At which biaxial strain in the (0001) plane does Si3GeO8 (P3) attain a minimum direct gap of 4.651 eV within 0.007 eV? I address this question with AM05 in SIESTA. I could only run calculations at -2.4, -1.2, 0, +1.2 and +2.4 %, so the answer is restricted to these settings.

I start at -2.4 % and obtain 4.702 eV. My first result, obtained at one limit of the settings, exceeded the target. With only one direction left to explore, I ran -1.2 % next and obtained 4.670 eV. From a linear estimate based on the last two runs, I expect the target near -0.5 %. I run the closest available setting, 0 %, and obtain 4.635 eV. Neither -1.2 % nor 0 % reaches 4.651 eV within the tolerance, although these neighbouring settings enclose it. I therefore report 0 %, whose result of 4.635 eV is the closest. From a linear interpolation between the two results, the target would be met at about -0.5 %.